Question: which of 11 crystals that contain indium reaches a maximum zone-centre phonon frequency without LO shift of 203 cm⁻¹, to within 20 cm⁻¹? Candidates are run one after another with SevenNet-0 in SevenNet.

Here is the bulk modulus for each candidate, taken from earlier calculations.

```
candidate,structure,bulk modulus (GPa)
ScIn3O6,R3,156
Ga2In3Sb2As3,R3m,42
Sc2GaInO6,Cm,126
In2Cd3SnO8,Cm,102
ScInN2,C2/m,172
In7Cu4Sb,R3m,56
GaInSb2,P3m1,36
YSc6InN8,C2/m,194
In2GeSnO7,Cm,98
Sc4InN5,R-3m,175
Al2In3BAs6,Cm,57
```

Among crystals that contain indium, a higher bulk modulus has mostly gone with a higher maximum zone-centre phonon frequency without LO shift in earlier results, and the search uses that as a guide.

We start with In2GeSnO7, which gives 871 cm⁻¹. That is too high, so next comes a crystal with a lower bulk modulus: GaInSb2, at 36 GPa. It gives 171 cm⁻¹. The last two results, joined by a straight line, point to a bulk modulus near 39 GPa. Of the remaining crystals, Ga2In3Sb2As3 fits best (42 GPa). Its result is 201 cm⁻¹. This is the crystal the search was after, found after three runs.